This entry seeks the biaxial strain in the (001) plane at which YScTa2O8 (P2) has a volume per atom of 12.33 Å³. A deviation of 0.02 Å³ is accepted. The runs use SevenNet-l3i5 in SevenNet 0.13.0. Only the settings -1.6, -0.8, 0, +0.8 and +1.6 % are available for runs.

At 0 % the result is 12.59 Å³. It is known that stretching a crystal usually gives it more volume. The value reached so far is too high. The next run therefore uses −1.6 %. Its result is 12.34 Å³. The result matches the target of 12.33 Å³ within the tolerance. The search stops after two runs.